Task: find which of 8 films with (110) faces has a minimum direct gap of 0.49 eV, within 0.10 eV. The minimum direct gap is calculated for one candidate at a time with LDA in the unnamed plane-wave code. Each candidate's mean nearest-neighbour distance, as obtained in earlier calculations, is given here.

```
candidate     crystal structure                    film  mean nearest-neighbour distance (Å)
K3Sb(110)                 Fm-3m                  14.5 Å                                 3.43
MgV2O6(110)                C2/m                   9.6 Å                                 1.73
GaSb(110)           zinc blende                   4.3 Å                                 2.58
SiO2(110)                rutile                   8.9 Å                                 1.72
Ga2SbAs(110)                  –  9 Å, As at the surface                                 2.50
Ga2SbP(110)                   –   9 Å, P at the surface                                 2.43
AlN(110)            zinc blende                  18.5 Å                                 1.86
Li2SiO3(110)             Cmc2_1                   9.2 Å                                 1.67
```

In earlier results on films with (110) faces, mean nearest-neighbour distances and minimum direct gaps mostly move in opposite directions, a larger mean nearest-neighbour distance going with a smaller minimum direct gap. The search relies on this.

Ga2SbAs(110) comes first and gives 0.66 eV.

The result lies above the target, so the search moves to a larger mean nearest-neighbour distance. GaSb(110), at 2.58 Å, gives 1.23 eV.

The result for GaSb(110) moved away from the target, against the rule of thumb, so mean nearest-neighbour distance is not all that counts. The search continues. Since the value is too high, the next candidate is K3Sb(110), whose mean nearest-neighbour distance is larger (3.43 Å). Result: 0.49 eV.

With this crystal the target 0.49 eV is met, and the search ends after three runs.